We now ask which of 8 crystals that contain rubidium has a density of 4.174 g/cm³, within 0.050 g/cm³. The density is calculated with PBEsol in GPAW 26.7.0, one candidate at a time.

The following table shows the mean atomic mass for all candidates, taken as known.

| candidate | mean atomic mass (u) |
|---|---|
| RbKCl2 (R-3m) | 48.9 |
| Rb2CaSnBrCl5 (Amm2) | 58.7 |
| Rb2KAlF6 (Fm-3m) | 35.1 |
| CsRbPdBr5Cl (Imm2) | 84.4 |
| Rb2K3Cl5 (C2/m) | 46.5 |
| Rb2InAgBr3Cl3 (Fmm2) | 74.0 |
| RbFeS2 (C2/c) | 51.4 |
| CsRbTlBiCl6 (F-43m) | 84.4 |

To choose among the candidates, we use a trend seen in earlier results for crystals that contain rubidium: those with a higher mean atomic mass mostly show a higher density.

Our starting candidate is Rb2K3Cl5. Its density turns out to be 2.837 g/cm³.

This is too low, so we turn to a crystal with a higher mean atomic mass: CsRbPdBr5Cl, whose mean atomic mass is 84.4 u. It gives 4.511 g/cm³.

A linear estimate gives a mean atomic mass of about 76.8 u. Among the remaining candidates, Rb2InAgBr3Cl3 comes closest at 74.0 u. It gives 4.147 g/cm³.

This crystal is the one we were looking for, so the search ends here.